This section finds the biaxial strain in the (001) plane at which the volume per atom of Co3Ni2Si10 (Immm) comes to 12.82 Å³, within 0.03 Å³, using calculations with MACE-MPA-0 in MACE. Calculations are available only at -2, -1, 0, +1 and +2 %.

The calculation at 0 %, the first in the series, gives 13.12 Å³.
So far the value is too high. It is known that stretching a crystal usually gives it more volume, and this points to −1 % as the next setting. The calculation there gives 12.97 Å³.
The last two runs, joined by a straight line, point to about −2.0 %. The nearest setting on offer is −2 %. It gives 12.83 Å³.
This meets the target of 12.82 Å³ within the tolerance, which ends the search.